Which of 12 crystals of three elements has a maximum zone-centre phonon frequency without LO shift of 297.7 cm⁻¹, within 10.0 cm⁻¹? We calculate the maximum zone-centre phonon frequency without LO shift for one candidate at a time, using MACE-MPA-0 in MACE 0.3.16. For each candidate, the mean nearest-neighbour distance is already known from earlier calculations. The table shows these values.

```
candidate          mean nearest-neighbour distance (Å)
ScTaFe (Fmmm)                                   2.6221
Zn3SeS2 (I-4m2)                                 2.3881
Mg2CrO4 (I4/mmm)                                1.9038
Mn3MoGe4 (R3)                                   2.4544
Fe2CoPd (P3m1)                                  2.5492
TaNbSe5 (Pmm2)                                  2.4787
Ca2Zn3O5 (R3m)                                  2.0497
FeMo4Se8 (F-43m)                                2.4492
LaLuO3 (P6_3/mmc)                               2.2340
In2TeC (R3m)                                    2.3695
Cu6PbSb (P4/mmm)                                2.7509
MgZn4O5 (I-4m2)                                 2.0002
```

Among crystals of three elements, a larger mean nearest-neighbour distance mostly goes with a lower maximum zone-centre phonon frequency without LO shift. This is known from earlier results. It guided my choice.

The search begins with Mg2CrO4. Its maximum zone-centre phonon frequency without LO shift is 730.5 cm⁻¹.

That value is too high. We move to a larger mean nearest-neighbour distance and take TaNbSe5, whose mean nearest-neighbour distance is 2.4787 Å. The result is 218.3 cm⁻¹.

We draw a straight line through the last two results. It meets the target at a mean nearest-neighbour distance of about 2.3896 Å. The nearest remaining crystal is Zn3SeS2 (2.3881 Å). Its result is 296.9 cm⁻¹.

The value is close enough to 297.7 cm⁻¹. This crystal is the answer.